Shear strain between [001] and [010] needed for a chosen band gap in Si3GeC4 (Cm)

Which shear strain between [001] and [010] brings the band gap of Si3GeC4 (Cm) to 2.609 eV within 0.020 eV? Runs with r2SCAN in VASP answer this. The relaxed structures come from PBEsol. We can only run the calculations at 0, +1.5, +3 and +4.5 %.

Starting at 0 % yields 2.651 eV. After a first run at the end of the range that came out too high, only one direction is left. +1.5 % gives 2.610 eV. That matches 2.609 eV within the tolerance, and the search is done.